**Determination of the number of layers at which WSe2 (P6_3/mmc) attains a prescribed electron affinity**

The aim is to find the number of layers that brings the electron affinity of WSe2 (P6_3/mmc) to 3.800 eV, within 0.020 eV. This is done by a sequence of calculations with PBE+D3(BJ) in VASP 6.6.1. The settings open to calculation are restricted to 1, 2, 3 and 4 layers.

The first run, at 1 layer, gives 3.418 eV. The first run was made at the outermost setting available, and the value it gave lies below the target. Only settings on one side therefore remain, and the next run is made at 2 layers, which gives 3.662 eV. The target has been approached but not reached, and the next run is accordingly made further on, at 3 layers. The result is 3.754 eV. The last step went in the right direction but not far enough, so the next run is made at 4 layers. It gives 3.798 eV. With this result the target of 3.800 eV is reached within the tolerance, and the search is ended.

For reference, the runs are summarised below in the sequence in which they were made.

```
layers  electron affinity (eV)
1                        3.418
2                        3.662
3                        3.754
4                        3.798
```